Which of 12 films that contain germanium has an ionisation energy of 4.259 eV, within 0.040 eV? I calculate the ionisation energy one candidate at a time with PBE in SIESTA 5.4.2. I used structures that had already been relaxed with PBEsol.

Earlier calculations give the band gap of each candidate:

```
candidate,crystal structure,film,band gap (eV)
GeTe(11-20),R3m,10.4 Å,0.6
Ge3C(11-20),R3m,3.6 Å,0.5
HfGeO4(100),I-4m2,7.7 Å,2.7
CdGeAs2(110),I-42d,6.3 Å,0.4
Ge4Te2SeS(010),Cm,6.0 Å,0.6
Si2Ge3Sn(010),Imm2,"6.1 Å, H-capped",1.1
Si2GeC(11-20),P3m1,8.6 Å,0.0
SiGeSn(11-20),P3m1,"4.2 Å, H-capped",2.0
TiGeO4(001),P-42_1m,11.8 Å,1.5
Si3GeSn2(100),Imm2,"4.1 Å, H-capped",1.5
Si2GeSn(11-20),R3m,"6.1 Å, H-capped",1.5
Si3Ge2C(11-20),P3m1,3.6 Å,0.5
```

I rely on a trend from earlier results for films that contain germanium: those whose band gap is larger mostly have an ionisation energy that is higher.

I start with SiGeSn(11-20), which gives 4.928 eV.

The result is above the target. Next is Si2Ge3Sn(010), whose band gap is smaller at 1.1 eV. It gives 4.233 eV.

This crystal meets the target, which ends the search after two runs.